Calculations with PBEsol in the unnamed plane-wave code are used to find the share of Si replaced by Ge at which Si3N4 (P6_3/m) has a lattice parameter a of 8.0033 Å, within 0.0200 Å. Calculations can be carried out at 0, 33.3, 50, 83.3 and 100 % and at no other settings.

The search is started at 0 %, where 7.6247 Å is obtained. 33.3 % was chosen next and gave 7.7576 Å. It was selected because the first run, made at an extreme setting, gave a value that was too low, which leaves only the settings on one side. The last two runs, joined by a straight line, point to about 95 %. The nearest setting that can be used is 100 %, where 8.0570 Å is found. From a straight line through the two most recent results, the target is expected near 88 %. At 83.3 %, the closest available setting, 7.9914 Å is obtained. This lies within the tolerance of the target, and the search is stopped here.